At which biaxial strain in the (010) plane does AlNiCu2 (Cmmm) reach a strain normal to the plane of 1.992 %, within 0.500 %? We answer this with PBE calculations in GPAW. We can run at -3, -1.5, +1.5 and +3 % only.

First, at +1.5 %: -2.597 %. So far the result is too low. Given that a crystal that is stretched in a plane usually gets thinner across it, -1.5 % is the natural next step, and it gives 2.235 %. That is close enough to the target of 1.992 %, and the search stops here. Between the runs, an interpolation puts exactly 1.992 % at about -1.35 %.